This search addresses the biaxial strain in the (001) plane at which La3Si2N3O4 (Immm) attains a minimum direct gap of 1.74 eV (tolerance 0.01 eV), using SIESTA 5.4.2 at the vdW-DF-cx level. Calculations were restricted to 0, +0.75, +1.5 and +2.25 %.

The search is started at 0 %, where 1.53 eV is obtained. The value from the first run at an extreme setting was found to be too low, which left settings on one side only. +1.5 % was taken next and gave 1.68 eV. A straight line through the last two runs reaches the target at about +2.10 %. The nearest available setting, +2.25 %, gives 1.74 eV. The target of 1.74 eV is thus met within the tolerance, and no further runs were required.